Calculations with BLYP in VASP 6.6.1 were made, one candidate at a time, to find which of 8 crystals of space group I4/mmm reached a density of states near the Fermi level of 0.9 states/eV per atom, within 0.1 states/eV per atom. Relaxation of the crystal structures had been carried out beforehand with r2SCAN.

The search made use of the mean atomic mass, known for every candidate, as listed in the following table.

```
candidate     mean atomic mass (u)
Fe2PdPt5                     149.2
Fe2CoPt5                     143.3
Fe2NiPt5                     143.2
CuAgSn                        96.7
Ti2Pd                         67.4
MnFe2Pt5                     142.8
Sr2Ti2Sb2OF2                  63.2
Ti2VN3                        31.4
```

Among crystals of space group I4/mmm, earlier results had shown that a higher mean atomic mass was mostly accompanied by a higher density of states near the Fermi level. I used this to choose the next candidate.

First, Sr2Ti2Sb2OF2 was calculated, with a result of 0.4 states/eV per atom. The result was too low. A candidate with a higher mean atomic mass was therefore chosen, Fe2NiPt5 at 143.2 u, and it gave 1.1 states/eV per atom. The value exceeded the target, and CuAgSn, whose mean atomic mass of 96.7 u was lower, was calculated next. It gave 0.3 states/eV per atom. A straight line through the last two results gave about 131.6 u for the mean atomic mass at the target. The candidate left closest to this was MnFe2Pt5, at 142.8 u, and it gave 0.9 states/eV per atom. This crystal therefore matched the target of 0.9 states/eV per atom, and the search was complete after four runs.